The aim is to find the strain along [1-100] under uniaxial stress at which InGe2SbTe5 (P3m1) attains a volume per atom of 29.62 Å³ (tolerance 0.01 Å³). Calculations with r2SCAN+rVV10 in the unnamed code are used to answer this. Results can be obtained at -1.6, -0.8, 0, +0.8 and +1.6 %. Intermediate or additional settings are not available.

The run at +0.8 % returns 29.75 Å³.

At this stage the result is too high. It is known that stretching a crystal usually gives it more volume. The search therefore moves to 0 %, where the value is 29.69 Å³.

On a linear estimate from the last two runs, about −0.93 % is required. The run at −0.8 %, closest to this, gives 29.62 Å³.

The target is thereby reached within the tolerance, which ends the search after a total of three runs.

For reference, every run from the preceding account is given below in the sequence in which it was made.

| strain (%) | volume per atom (Å³) |
|---|---|
| 0.8 | 29.75 |
| 0 | 29.69 |
| −0.8 | 29.62 |